Target: a band gap of 0.476 eV, within 0.060 eV. Candidates: 14 films with (110) faces that contain phosphorus. Each is calculated in turn with PBE in VASP 6.6.1. For each candidate, the mean nearest-neighbour distance was calculated earlier. The table below collects these values.

| candidate | crystal structure | film | mean nearest-neighbour distance (Å) |
|---|---|---|---|
| Al2Ga2PN3(110) | Fmm2 | 9.5 Å | 1.9349 |
| LuScP2(110) | P4/mmm | 8.2 Å | 2.6686 |
| In2SbP(110) | – | 9 Å, P at the surface | 2.6744 |
| ZnGeP2(110) | I-42d | 7.8 Å | 2.3199 |
| MgGeP2(110) | I-42d | 6.2 Å | 2.3508 |
| Ga3P2N(110) | – | 12 Å, N at the surface | 2.1770 |
| Li5Zn7Ag2P7(110) | – | 14 Å, Ag at the surface | 2.4689 |
| ScPO4(110) | I4_1/amd | 4.7 Å | 1.6520 |
| Li2GaPTe(110) | P4/mmm | 10.2 Å | 2.5408 |
| AlP(110) | zinc blende | 7.8 Å | 2.3455 |
| MnSb3P(110) | – | 8 Å, P at the surface | 2.4938 |
| MoAsP(110) | Cmc2_1 | 12.4 Å | 2.3773 |
| BP(110) | – | 10 Å, P at the surface | 1.9329 |
| Ga2SbP(110) | – | 9 Å, P at the surface | 2.4874 |

The choice of candidates relies on earlier results for films with (110) faces that contain phosphorus. There, the band gap mostly falls as the mean nearest-neighbour distance rises. Those with a larger mean nearest-neighbour distance mostly have a smaller band gap. Run 1: Li2GaPTe(110). Result: 0.000 eV. The last result is too low. A crystal with a smaller mean nearest-neighbour distance is next. This is MoAsP(110), with a mean nearest-neighbour distance of 2.3773 Å. It gives 0.000 eV. The result falls short. The search moves to a smaller mean nearest-neighbour distance. The candidate is Ga3P2N(110), at 2.1770 Å. The result is 0.000 eV. Since the value is too low, BP(110) follows. Its mean nearest-neighbour distance of 1.9329 Å is smaller. The calculation gives 0.502 eV. This crystal is the one sought. The search ends after four runs.